# Searching crystals of space group Cm for a chosen Young's modulus

Which of 14 crystals of space group Cm has a Young's modulus of 41 GPa, to within 5 GPa? We calculate the Young's modulus for one candidate at a time, using SevenNet-0 in SevenNet.

Earlier calculations give the volume per atom for every candidate, as shown here.

| candidate | volume per atom (Å³) |
|---|---|
| BaSrHfTiO6 | 13.862 |
| Ga2Se2S | 24.892 |
| Ti2Al3Cu | 15.287 |
| AlIn2As3 | 27.489 |
| Mg3In2SiO8 | 11.773 |
| Li7AgO4 | 9.677 |
| Ag4GeCS6 | 24.132 |
| TaNb3W4Mo4 | 16.741 |
| Si7Ge3 | 21.298 |
| W2MoSi5Ge | 13.969 |
| La2LuY3O9 | 14.841 |
| Cd3Pb3Te3Se2S | 28.562 |
| Al12SbAs2P9 | 21.775 |
| YAlInN3 | 14.758 |

A helpful pattern from earlier results on crystals of space group Cm is that a larger volume per atom usually comes with a lower Young's modulus. We follow it when choosing.

The search starts with TaNb3W4Mo4, for which we obtain 87 GPa. Since the value is too high, we look for a larger volume per atom. Si7Ge3 has 21.298 Å³, and its result is 97 GPa. Against the rule of thumb, Si7Ge3 takes us further from the target. This shows that volume per atom is not the only thing that matters, but we continue. Since the value is too high, we look for a larger volume per atom. AlIn2As3 has 27.489 Å³, and its result is 56 GPa. That is too high, so we pick a crystal with a larger volume per atom: Cd3Pb3Te3Se2S, whose volume per atom is 28.562 Å³. It gives 40 GPa. That is close enough to the target of 41 GPa, so the search ends with this crystal.